For AgCSN (Pnnm), the lattice parameter b depends on the share of S replaced by Se. The aim is to find the setting that gives 11.2905 Å within a tolerance of 0.0020 Å, and MACE-MPA-0 calculations in MACE are used for this. Calculations can be carried out at the following settings only: 0, 6.25, 12.5 and 25 %.

A first run is made at 0 %, and a value of 11.2561 Å is obtained. At the first setting, which lies at one end of those available, the value is too low. It follows that the next candidate is 12.5 %. This run gives 11.2679 Å. A further step in the same direction is needed. At 25 %, the calculation gives 11.2919 Å. This value is accepted, as it lies within the tolerance of the target.